Calculations with MACE-MPA-0 in MACE 0.3.16 are used to find the biaxial strain in the (001) plane that gives Cu5PtSn6 (C2/m) a density of 8.35 g/cm³, with a tolerance of 0.01 g/cm³. Runs are available at 0, +1, +2 and +3 % and at no intermediate or further settings.

At 0 %, the first calculation gives 8.62 g/cm³. It is known that stretching a crystal usually lowers its density. With the current value too high, this points to +1 % as the next setting. The run gave 8.53 g/cm³. A linear estimate from the last two results gives about +3.0 %. The closest setting that can be used is +3 %, and it gives 8.35 g/cm³. This is within the tolerance, so the search ends after three runs.

The table below records each of the runs described above in the sequence in which they were carried out.

| strain (%) | density (g/cm³) |
|---|---|
| 0 | 8.62 |
| 1 | 8.53 |
| 3 | 8.35 |